Question: at which biaxial strain in the (0001) plane does the band gap of TiSiC2 (P3m1) reach 0.89 eV, within 0.01 eV? The answer is obtained from PBE calculations in FLEUR. Calculations are available only at -2, -1, 0, +1 and +2 %.

The search begins at 0 % with a result of 1.07 eV. This is too high. The direction of the dependence is not yet known, so a second run is made at +1 %. It gives 1.09 eV. The last step moved the value away from the target. The next run is therefore on the other side, at -1 %, and gives 1.03 eV. Right direction, insufficient step. Continuing to -2 % gives 0.88 eV. The deviation from the target 0.89 eV is within the tolerance, so the search stops here.